### On the biaxial strain in the (0001) plane required for a given band gap of W2Mo2TeSe7 (P3m1)

The aim is to find the biaxial strain in the (0001) plane at which the band gap of W2Mo2TeSe7 (P3m1) equals 0.549 eV, within a tolerance of 0.005 eV. The calculations use LDA in SIESTA 5.4.2. The structures used here are those obtained from a previous relaxation with PBE+D3(BJ). The set of settings at which calculations were possible is limited to 0, +1, +2 and +3 %.

At 0 %, the initial run yields 0.559 eV. A value that is too high at an extreme setting leaves only one direction open. Accordingly, +1 % was examined next, and it gave 0.534 eV. The search ends without a suitable setting. Although 0.549 eV lies between the results for 0 % and +1 %, which are adjacent among the available settings, both fall outside the tolerance. Of these, 0 % comes closest, giving 0.559 eV, and a straight line between the two results would reach the target near +0.4 %.